## Finding the share of S replaced by Se at which SnS2 (Fd-3m) reaches a target formation energy

To locate the share of S replaced by Se at which SnS2 (Fd-3m) attains a formation energy of -0.341 eV/atom within 0.002 eV/atom, we performed PBE calculations in Quantum ESPRESSO at several settings. Only the settings 0, 25, 62.5, 75 and 100 % are admissible in the runs, which means that the search proceeds over these values alone.

A first calculation at 25 % gives a value of -0.358 eV/atom. Because the value is too low and the direction of the change is not yet known, a second calculation is carried out at 75 %, giving -0.336 eV/atom. The linear estimate from the last two runs places the target at roughly 64 %, so the next run is made at 62.5 %, the nearest setting available. It gives -0.340 eV/atom. Since this falls inside the tolerance, the search ends, after three runs in total.